**Matching a target elastic constant C44 within a set of crystals of space group R-3c**

The task is to find, among 9 crystals of space group R-3c, a crystal with an elastic constant C44 of 82 GPa within 3 GPa. We calculate one candidate after another with MACE-MPA-0, using MACE.

The table below lists the volume per atom for each candidate, taken from earlier calculations.

| candidate | volume per atom (Å³) |
|---|---|
| ZnSiO3 | 11.22 |
| TaCu5 | 13.09 |
| Al2O3 | 8.74 |
| GaBO3 | 8.97 |
| Rh2O3 | 10.94 |
| CuBiO3 | 14.32 |
| TlBO3 | 12.07 |
| ScAlO3 | 9.65 |
| LiBiO3 | 12.49 |

Earlier results show a trend for crystals of space group R-3c. When their volume per atom is larger, their elastic constant C44 is mostly lower, so I let this guide the choice.

1. We begin the search with CuBiO3. Its elastic constant C44 comes out as 43 GPa.
2. To raise the result, we look for a crystal with a smaller volume per atom. TlBO3, at 12.07 Å³, gives 35 GPa.
3. For TlBO3, the result departs from the target, which the rule of thumb does not predict. Other factors besides the volume per atom play a role, so we continue. Since the last value is too low, the next candidate is ScAlO3, with a smaller volume per atom of 9.65 Å³. We obtain 83 GPa.

The search stops here, after three runs, because this crystal meets the target closely enough.